# Which of the crystals that contain cadmium has the minimum direct gap I want?

Among 15 crystals that contain cadmium I want to find one with a minimum direct gap of 1.938 eV, within 0.090 eV. The minimum direct gap is computed with r2SCAN+rVV10 in VASP 6.6.1 for one candidate after another. Before these calculations, the structures had been relaxed with another method, namely r2SCAN. For every candidate the mean atomic mass is known in advance, as the following table shows.

| candidate | structure | mean atomic mass (u) |
|---|---|---|
| BaCdSbF | P4/nmm | 98 |
| MgCdMo2O8 | P2 | 38 |
| Cd2HgTe2S | Imm2 | 119 |
| ZnIn4CdSe8 | C2 | 91 |
| MgZn2CdO4 | Pm | 41 |
| CdO2 | Pa-3 | 48 |
| TiCdN2 | P3m1 | 47 |
| MgCdSe2 | R3m | 74 |
| InCdBr3 | Pnma | 93 |
| ZnAl4CdSe8 | C2 | 66 |
| Mg2Zn2CdSe5 | I-4m2 | 69 |
| Cd3Te2S | P3m1 | 104 |
| YCd2PC | P4mm | 71 |
| Cd2TeSe | P-4m2 | 108 |
| CdPb2SeS2 | I4/mmm | 112 |

I rely on a pattern seen earlier for crystals that contain cadmium: those with a higher mean atomic mass mostly show a smaller minimum direct gap. My first choice is MgCdMo2O8, with a result of 2.756 eV. That is too high, so I turn to a crystal with a higher mean atomic mass: ZnAl4CdSe8, at 66 u. It gives 2.687 eV. The result is too high. The next candidate should have a higher mean atomic mass, so I take ZnIn4CdSe8, with 91 u, and obtain 1.392 eV. From a linear estimate based on the last two results, the target should lie near a mean atomic mass of 80 u. The closest remaining candidate is MgCdSe2 (74 u). It gives 1.799 eV. Drawing a straight line through the two latest points, I expect the target at a mean atomic mass of about 68 u. I take Mg2Zn2CdSe5, at 69 u, the nearest one left, and obtain 1.931 eV. With 1.931 eV, Mg2Zn2CdSe5 meets the target. I needed five runs to get there.